**Target maximum atomic spin moment of ZrV2Se5S (P3m1): scan over biaxial strain in the (0001) plane**

We searched for the biaxial strain in the (0001) plane that brought the maximum atomic spin moment of ZrV2Se5S (P3m1) to 0.69 μB, within 0.02 μB, using PBE+D3(BJ) calculations in VASP. Calculations were possible only at -3.6, -2.4, -1.2 and 0 %, so the search was restricted to these settings.

The first run, at −2.4 %, gave 0.78 μB.

This came out too high, but one run alone did not show the direction, so a second run followed at −1.2 %, giving 0.93 μB.

Drawing a straight line through the last two results gave about −3.1 % for the target. The run at −3.6 %, the nearest possible setting, gave 0.69 μB.

This was close enough to the target, and we stopped the search at that point.